PBE calculations in SIESTA are used to find the biaxial strain in the (001) plane at which YTaO4 (P2/c) has a density of 7.442 g/cm³, to within 0.010 g/cm³. Runs are limited to -2.25, -1.5, -0.75 and 0 %.

The first run, at 0 %, gives 7.365 g/cm³. Current value: too low. It is known that stretching a crystal usually lowers its density. This points to −1.5 % as the next setting, and it gives 7.513 g/cm³. Drawing a straight line through the last two results gives about −0.78 %. −0.75 % is the nearest setting and yields 7.440 g/cm³. This is within the tolerance, so the search ends.